At what biaxial strain in the (0001) plane does the density of Sc2AlIn2N5 (R3m) come to 6.04 g/cm³, to within 0.01 g/cm³? I looked for it with PBEsol, run in VASP 6.6.1. The runs are limited to -0.8, 0, +0.8 and +1.6 %.

I started at 0 %. That gives 6.19 g/cm³. The current value is too high. The relevant fact here is that stretching a crystal usually lowers its density. Following it, the next setting is +1.6 %. That run gives 6.04 g/cm³. That is within the tolerance, so the search stops here.